The task is to find, among 10 crystals of four elements, a crystal with a shear modulus of 98 GPa, give or take 4 GPa. We compute the candidates one by one with PET-MAD-S 1.6 in UPET. For each candidate, the volume per atom is known from earlier calculations:

```
candidate,structure,volume per atom (Å³)
BaSrI2F2,R-3m,32.0
Hg6TeSe3S2,Pm,29.4
V3W2MoSi3,I4mm,13.9
ScAl2Ga3As6,P31m,23.9
Ta2NbWC4,R3m,11.0
TaNb3As4P4,Cm,17.2
ScZr5VTe2,Amm2,21.7
Al2Ga3Sb3P2,Imm2,25.3
Zr2Ge2PI,P4mm,21.6
HfTa2CN2,P3m1,11.2
```

Among crystals of four elements, volume per atom and shear modulus mostly move in opposite directions: a larger volume per atom tends to mean a lower shear modulus. This guides our choice.

1. First candidate: HfTa2CN2, with 122 GPa.
2. Too high. Next is V3W2MoSi3, whose volume per atom is larger, at 13.9 Å³. The result is 100 GPa.

That is the crystal we were after. The search ends.